## Tuning the minimum direct gap of ScInN2 (P4/mmm) through the shear strain between [001] and [110]

Aim: find the shear strain between [001] and [110] at which ScInN2 (P4/mmm) has a minimum direct gap of 1.42 eV, within 0.01 eV, using G0W0@PBE in VASP. The geometries used here were relaxed with PBEsol beforehand. Calculations can be done at 0, +1.2, +2.4 and +3.6 % and at no other settings.

The search starts at +1.2 %, which gives 1.48 eV. That is too high, and one run does not show which way to go, so a second run follows at 0 %: 1.51 eV. A straight line through the last two runs reaches the target at about +3.6 %. The nearest available setting, +3.6 %, gives 1.36 eV. The linear estimate from the last two runs is about +2.2 %, so the next run is at +2.4 %, the nearest setting: 1.42 eV. The result is within tolerance, which ends the search after four runs.